**Tuning the volume per atom of HfTiS4 (P-3m1) through the biaxial strain in the (0001) plane**

The biaxial strain in the (0001) plane is varied until the volume per atom of HfTiS4 (P-3m1) lies within 0.060 Å³ of 20.945 Å³. The volume per atom is obtained with r2SCAN+D3(BJ) in VASP. Only the settings -2, -1, 0, +1 and +2 % are available for calculation.

The search starts at +2 %, which gives 21.299 Å³. The last result was too high. The relevant physical fact is that stretching a crystal usually gives it more volume. Accordingly, 0 % was chosen next. This run gave 20.658 Å³. Drawing a straight line through the last two runs gives about +0.9 %. At +1 %, the nearest available setting, the result is 20.980 Å³. The deviation from 20.945 Å³ is within the tolerance. In total, the search took three runs.